One at a time, 12 crystals of space group C2 are calculated with PBEsol in CP2K until one has an effective electron mass of 0.558 mₑ, within 0.100 mₑ. From earlier calculations, the candidates have the following values of band gap.

\begin{tabular}{lr}
\hline
candidate & band gap (eV) \\
\hline
Y2TaNbO8 & 3.57 \\
ZnHgPbS3 & 0.37 \\
La3YTa2Nb2O16 & 3.62 \\
ZnAg2SiSe2S2 & 0.61 \\
SiGeSe2S2 & 1.38 \\
Si3SnO8 & 3.55 \\
ZnAu2SiSe2S2 & 0.51 \\
GaAlN2 & 2.15 \\
Na3Li2ReO6 & 2.28 \\
ZnCu2SiSe2S2 & 0.61 \\
KLiTa2O6 & 4.36 \\
LaY3Ta2Nb2O16 & 3.58 \\
\hline
\end{tabular}

Earlier results suggest a rule for crystals of space group C2. Those with a larger band gap mostly show a larger effective electron mass, and the next candidate is picked accordingly.

The search starts with ZnAg2SiSe2S2, whose effective electron mass comes out at 0.127 mₑ. The result falls short. Choosing a larger band gap leads to SiGeSe2S2 (1.38 eV), which gives 0.532 mₑ. The crystal matches the target of 0.558 mₑ, so no further crystals need checking.